The strain along [001] under uniaxial stress at which the volume per atom of PbO2 (Pa-3) reaches 13.06 Å³, within 0.01 Å³, is determined from calculations with LDA in SIESTA 5.4.2. Runs can be carried out at 0, +1.5, +3 and +4.5 % and at no other settings.

The initial run is performed at 0 % and gives 13.00 Å³. It is known that stretching a crystal usually gives it more volume. With the value so far too low, +1.5 % was therefore calculated next, giving 13.06 Å³. This result meets the target within the tolerance. The search was accordingly concluded, two runs having been made in all.